Which of 12 crystals that contain magnesium reaches a minimum direct gap of 4.8 eV, within 0.1 eV, is settled by calculation. With r2SCAN in the unnamed plane-wave code, the candidates are treated one at a time.

Previous calculations provide the volume per atom for all candidates. They are shown in the table that follows.

```
candidate    structure  volume per atom (Å³)
MgZn3Cd2O6        P31m                13.170
Mg2BiSb3O12       Cmm2                11.577
MgZrN2            P3m1                12.703
Mg2Cd3Te5          R3m                34.675
MgCu2GeTe4       I-42m                28.446
MgS2              R-3m                20.518
MgZn2Hg2Te5      I-4m2                32.299
Mg4SiGeO8        F-43m                 9.694
MgZn2CdO4         Amm2                13.412
MgZnSe2           P3m1                24.524
SrMgO4            I422                11.575
MgNb2Pb3O9       P-3m1                13.104
```

Earlier results for crystals that contain magnesium show that those with a larger volume per atom mostly have a smaller minimum direct gap. This guides the choice of the next candidate.

1. For MgS2, the first candidate, the calculation gives a minimum direct gap of 1.4 eV.
2. This is too low, so the next candidate should have a smaller volume per atom: Mg4SiGeO8, with a volume per atom of 9.694 Å³. It gives 4.8 eV.

This crystal is therefore the one we were looking for.